Finding a target minimum optical phonon frequency among crystals of space group P3m1

Finding which of the 11 crystals of space group P3m1 has a minimum optical phonon frequency of 91.0 cm⁻¹, within 3.0 cm⁻¹, meant calculating the candidates one after the other, which I did with PET-OMat-S in UPET.

The following table gives the bulk modulus of all the candidates, as found in earlier calculations.

| candidate | bulk modulus (GPa) |
|---|---|
| ZrNbCN | 244.3 |
| Ni5Ru3Si2Ge2 | 203.6 |
| Mg2HgTe2S | 38.5 |
| VCrMo4N6 | 314.8 |
| CoNiPd | 181.7 |
| Al3BSbP3 | 75.7 |
| NiPtRuSi6 | 147.1 |
| In6SbAs5 | 46.0 |
| Mg7CdTe2S6 | 46.7 |
| AlGaBN3 | 212.8 |
| Ga3InAsN3 | 107.2 |

The choice was guided by earlier results for crystals of space group P3m1, where those with a higher bulk modulus mostly also have a higher minimum optical phonon frequency.

My first choice was Al3BSbP3, and its minimum optical phonon frequency turned out to be 57.8 cm⁻¹.

To bring the value up, the next candidate needed a higher bulk modulus, so I took CoNiPd (181.7 GPa), which gave 92.7 cm⁻¹.

This is therefore the crystal the search was meant to find, reached after two runs.